# Search over biaxial strain in the (001) plane for a target band gap of LiBO2 (P2_1/c)

For LiBO2 (P2_1/c), the biaxial strain in the (001) plane is varied until the band gap comes to 7.33 eV within 0.01 eV. Method: HSE06@PBE, program: GPAW. Relaxation of the structures had been done with r2SCAN in advance. Runs are possible only at the following settings: -1.5, -1, -0.5 and 0 %.

The first run is made at -1 %. Result: 7.43 eV. This is too high. The direction is not known from one run, so a second run is made at 0 %. It gives 7.56 eV. A straight line through the last two runs reaches the target at about -1.77 %. The nearest available setting, -1.5 %, gives 7.34 eV. Result accepted: -1.5 % gives 7.34 eV, after three runs in all.